The Fermi velocity of crystals of space group C2/m and the search for a target value

This section identifies which of 8 crystals of space group C2/m has a Fermi velocity of 2.41 ×10⁵ m/s, within 0.20 ×10⁵ m/s. We calculated candidates one by one with LDA in Quantum ESPRESSO 7.5. The table gives the mean atomic mass, known beforehand for all candidates.

```
candidate  mean atomic mass (u)
Se                        78.97
AuSe                     137.97
MnFe3                     55.62
ZnAg3                     97.25
CdNiPt2                  140.32
NiCu                      61.12
CoSi                      43.51
NiRu                      79.88
```

Earlier results for crystals of space group C2/m show that those with a higher mean atomic mass mostly have a higher Fermi velocity. We used this to guide the choice.

ZnAg3 was calculated first. It gives 11.95 ×10⁵ m/s. The result exceeds the target. CoSi, with its lower mean atomic mass of 43.51 u, gives 2.39 ×10⁵ m/s. The result lies within the tolerance. This crystal is the one sought for a target of 2.41 ×10⁵ m/s, found after two runs.